**Finding the thickness of a film with (10-10) faces at which Ni (hcp) reaches a target mean nearest-neighbour distance**

At which thickness of a film with (10-10) faces does Ni (hcp) attain a mean nearest-neighbour distance of 2.4451 Å within 0.0020 Å? I address this question with PBE in VASP 6.6.1. Only the settings 6.5, 8.6, 10.8 and 12.9 Å could be computed, so the answer has to be chosen from among them.

The initial run at 12.9 Å gives a value of 2.4524 Å. My first result, obtained at one limit of the settings, exceeded the target. With only one direction left to explore, I ran 8.6 Å next and obtained 2.4360 Å.

Because the target falls between the values at 8.6 Å and 12.9 Å, the next run is at 10.8 Å. The result is 2.4459 Å. This matches the target of 2.4451 Å within the tolerance, so I stopped the search after three runs.